To find the biaxial strain in the (001) plane at which WP2 (Cmc2_1) had a volume per atom of 14.577 Å³, within 0.040 Å³, a series of HISS calculations was run in the unnamed code. Runs could be performed only at -2, -1, 0, +1 and +2 %.

At 0 %, the first run gave 14.401 Å³. At this stage the result was too low. It is known that stretching a crystal usually gives it more volume, so the search moved to +2 %. There the value was 14.805 Å³. A linear estimate from the last two runs put the target at about +0.9 %, so the next run was made at the nearest available setting, +1 %. It gave 14.601 Å³. This was within the tolerance, and the search ended there.

The complete sequence of runs is summarised in the table that follows.

| strain (%) | volume per atom (Å³) |
|---|---|
| 0 | 14.401 |
| 2 | 14.805 |
| 1 | 14.601 |